Question for this entry: at which biaxial strain in the (001) plane does the density of states near the Fermi level of FeGe2 (I4/mcm) come to 0.431 states/eV per atom (within 0.004 states/eV per atom)? I answer it with PBE runs in VASP. All geometries come from an earlier relaxation with PBEsol. The settings open to me are -2, -1, 0, +1 and +2 %, and nothing else.

The first run, at 0 %, gives 0.457 states/eV per atom.
Above target. One run is not enough to choose a direction, so next is +1 %, giving 0.441 states/eV per atom.
A straight line through the last two runs reaches the target at about +1.6 %. The nearest setting available is +2 %, which gives 0.432 states/eV per atom.
Close enough to 0.431 states/eV per atom. Search done.